Among 8 crystals with the Heusler structure that contain silver, one with a product of resistivity and mean free path of 10.190 ×10⁻¹⁶ Ω m², within 0.200 ×10⁻¹⁶ Ω m², is sought. The product of resistivity and mean free path is calculated for one candidate at a time at the PBE level with VASP 6.6.1. The volume per atom of each candidate, as known from earlier calculations, is listed in the following table.

```
candidate	volume per atom (Å³)
MgScAg2	19.3
TiGa2Ag	16.8
CuAg2Sn	18.1
MgInAg2	19.4
ScAlAg2	18.1
Co2AgSn	14.7
CdAg2Ge	19.4
CoAg2Ru	15.4
```

Candidates are selected on the basis that, for crystals with the Heusler structure that contain silver, earlier results mostly link a larger volume per atom with a larger product of resistivity and mean free path. The first candidate, CuAg2Sn, yields a product of resistivity and mean free path of 13.213 ×10⁻¹⁶ Ω m². Since this result is too high, a crystal with a smaller volume per atom is selected next: CoAg2Ru, with 15.4 Å³, which gives 7.816 ×10⁻¹⁶ Ω m². Taking a straight line through the preceding two results, a volume per atom near 16.6 Å³ is predicted. Among the remaining crystals, TiGa2Ag (16.8 Å³) is nearest and yields 10.282 ×10⁻¹⁶ Ω m². This result is within the tolerance, so this crystal was identified as the one sought.